### The biaxial strain in the (001) plane at which MgFeO2 (Pmmm) reaches a given volume per atom

For MgFeO2 (Pmmm), the question is which biaxial strain in the (001) plane brings the volume per atom to 9.80 Å³, within 0.01 Å³. Runs with PBE in Quantum ESPRESSO 7.5 settle it. We are restricted to the settings -0.5, 0, +0.5 and +1 %, since these are the only ones for which calculations can be run.

The first run, at 0 %, gives 9.85 Å³. It helps here to recall that stretching a crystal usually gives it more volume. The value obtained so far is too high, so the next run uses -0.5 %, on the side this indicates, and yields 9.80 Å³. The target of 9.80 Å³ is thus met within the tolerance, and the search ends.